## Tuning the lattice parameter c of SrZrAl2O6 (P4/mmm) by pressure

The pressure required for SrZrAl2O6 (P4/mmm) to have a lattice parameter c of 7.329 Å, within a tolerance of 0.003 Å, is found through a series of rigid-ion Morse calculations in LAMMPS. Runs can be carried out at 0, 2, 4 and 6 GPa, and at no other setting.

The search begins at 0 GPa, where the result is 7.397 Å. It is known that pressure usually shortens the lattice parameters. As the result so far is too high, the search moves to 2 GPa, where the value is 7.374 Å. The last two runs, joined by a straight line, point to roughly 5.9 GPa. At 6 GPa, the closest setting that can be used, the result is 7.331 Å. This is within the tolerance, and the search ends after three runs.